The task was to determine the pressure that brings the density of W4Si3Ge5 (Imm2) to 11.39 g/cm³ within 0.04 g/cm³. I used BEEF-vdW in VASP for this. As it stands, we can compute results at 0, 5, 10 and 15 GPa and at no other settings.

The first run, at 0 GPa, gave 11.09 g/cm³. It is known that pressure raises the density. As the value was too low, the next run used 10 GPa, and the result was 11.64 g/cm³.

The last two runs, joined by a straight line, suggest about 5.5 GPa. At 5 GPa, the nearest setting available, the result was 11.37 g/cm³. With this result the target is met within the tolerance, after three runs.